Which of 10 crystals that contain tantalum has a formation energy of -2.2889 eV/atom, within 0.0900 eV/atom? We calculate the formation energy for one candidate at a time with PBEsol in SIESTA.

Each candidate's volume per atom, taken from earlier calculations:

```
candidate,volume per atom (Å³)
Mg2TaAlO6 (Fm-3m),10.9
TaSiC2 (P-4m2),12.4
TaVSi2 (R-3m),15.4
TaNb2C3 (Cmmm),11.0
TaPt2Si3 (Pmc2_1),15.1
Ta2S5 (Cmmm),23.8
Ta3P2C (Amm2),15.5
HfTaNb2N4 (P-6m2),10.7
TaMnZn (Ama2),13.5
TaNO (P2_1/c),10.6
```

Among crystals that contain tantalum, those with a larger volume per atom mostly have a higher formation energy, according to earlier results. The search follows this.

First comes HfTaNb2N4, with a result of -1.6659 eV/atom.

The value is too high. Next comes TaNO, whose volume per atom is smaller, at 10.6 Å³. It gives -2.2463 eV/atom.

This crystal fits. No further candidate is needed.